Search over the strain along [100] under uniaxial stress for ZrTiSiGe (Pmm2), target volume per atom 16.61 Å³, tolerance 0.01 Å³. Method PBEsol, program Quantum ESPRESSO 7.5. Settings that can be run are limited to -3, -1.5, 0, +1.5 and +3 %.

Starting at 0 %, the result is 16.50 Å³.
With the value too low, +3 % is taken next, since stretching a crystal usually gives it more volume. Obtained: 16.63 Å³.
The results at 0 % and +3 % enclose the target. At +1.5 %, in between, the value is 16.58 Å³.
+1.5 % and +3 % are adjacent settings. The target 16.61 Å³ lies between their results, but neither is within tolerance. Closest: +3 %, with 16.63 Å³. Linear interpolation between the two reaches the target at about +2.4 %.